This search goes through 13 selenium vacancies in crystals that contain sulfur, calculating the defect formation energy of each in turn with PET-OMAD-S in UPET, until one reaches 1.82 eV within 0.06 eV. Earlier calculations give the outward shift of the neighbours of each candidate:

| candidate | crystal structure | defect | mean outward shift of neighbours (Å) |
|---|---|---|---|
| Zn6Se5S | P3m1 | Se vacancy (site 2 of 5), cell of 35 atoms | -0.429 |
| Sn4Se3S5 | R3m | Se vacancy, cell of 23 atoms | 0.077 |
| Cd4Se3S | Pm-3m | Se vacancy, cell of 31 atoms | 0.064 |
| Cd3SeS2 | P3m1 | Se vacancy (site 1 of 2), cell of 35 atoms | -0.360 |
| PdSeS | P2_1/c | Se vacancy, cell of 23 atoms | -0.176 |
| Zn2SeS | R3m | Se vacancy, cell of 27 atoms | -0.326 |
| Pb3Se2S | Immm | Se vacancy, cell of 29 atoms | -0.125 |
| Pb2SeS | R-3m | Se vacancy, cell of 27 atoms | -0.137 |
| As4Se3S3 | – | Se vacancy (site 3 of 3), sheet, cell of 29 atoms | -0.129 |
| ZnCd5Se3S3 | P3m1 | Se vacancy (site 2 of 3), cell of 47 atoms | -0.474 |
| Ga2Cu2Se3S | C2 | Se vacancy (site 1 of 2), cell of 31 atoms | 0.020 |
| Zn3Cd3Se5S | P3m1 | Se vacancy (site 4 of 5), cell of 35 atoms | -0.573 |
| Sn2SeS3 | – | Se vacancy, sheet, cell of 35 atoms | 0.083 |

Earlier results for selenium vacancies in crystals that contain sulfur show that those with a larger outward shift of the neighbours mostly have a lower defect formation energy. This guides the choice. With the Se vacancy in As4Se3S3 as the starting point, the result is 1.10 eV. Too low. Turning to a smaller outward shift of the neighbours, the next candidate is the Se vacancy in Cd3SeS2 (-0.360 Å), which gives 2.57 eV. From the last two results, a straight line points to an outward shift of the neighbours near -0.242 Å. Running the Se vacancy in PdSeS, at -0.176 Å, gives 1.86 eV. This is the crystal that was looked for. It meets 1.82 eV, and the search needed three runs.